Among 13 films that contain indium, we seek one whose surface energy is 0.29 J/m², within 0.02 J/m². Calculations with MACE-MPA-0 in MACE 0.3.16 check the candidates one at a time.

For each candidate, the mean nearest-neighbour distance comes from earlier calculations. They are listed here.

```
candidate         crystal structure    film  mean nearest-neighbour distance (Å)
GaInBi2(11-20)                 P3m1   9.2 Å                                 2.80
ZrInCuBi(100)                P4/nmm   6.3 Å                                 2.80
GaIn3P4(010)                     Cm   4.1 Å                                 2.42
AlInCdO4(11-20)                 R3m   6.6 Å                                 1.98
YInN2(110)                   P4/mmm   9.5 Å                                 2.35
In2Ni3Bi2(001)                 C2/m  10.2 Å                                 2.60
Ga3In2Sb5(100)                 Imm2   4.4 Å                                 2.68
AlInCu2O4(10-10)              P-3m1   8.0 Å                                 1.90
Ga3In2As5(100)                 Imm2   6.3 Å                                 2.51
InSb(100)                     I-4m2  14.5 Å                                 3.02
InCu3O2(100)                     P2  13.7 Å                                 1.92
InCuTe2(110)                  I-42d   6.5 Å                                 2.62
AlIn5N6(10-10)                 P31m   5.3 Å                                 2.04
```

Among films that contain indium, a larger mean nearest-neighbour distance mostly goes with a lower surface energy, according to earlier results. The search uses this to pick the next candidate.

The search begins with AlInCdO4(11-20). The calculation gives 0.78 J/m².

That is too high. So the next crystal should have a larger mean nearest-neighbour distance. We pick Ga3In2As5(100), with 2.51 Å. It gives 0.51 J/m².

A linear estimate points to a mean nearest-neighbour distance near 2.94 Å. The nearest remaining candidate is InSb(100), with 3.02 Å. Its result is 0.28 J/m².

That matches the target of 0.29 J/m². The search ends here, after three runs.